The question is at which biaxial strain in the (001) plane the density of SiGeO4 (Cmmm) reaches 5.286 g/cm³, within 0.007 g/cm³. I answered it with rigid-ion Morse calculations in LAMMPS. The available settings for runs are -2.25, -1.5, -0.75 and 0 %, and no others.

The first run, at 0 %, gives 5.140 g/cm³.
The value so far is too low. Since stretching a crystal usually lowers its density, the next run was -0.75 %, which gave 5.189 g/cm³.
The linear estimate from the last two runs is about -2.23 %. The closest setting available is -2.25 %, giving 5.285 g/cm³.
That is close enough to 5.286 g/cm³, so no further runs are needed.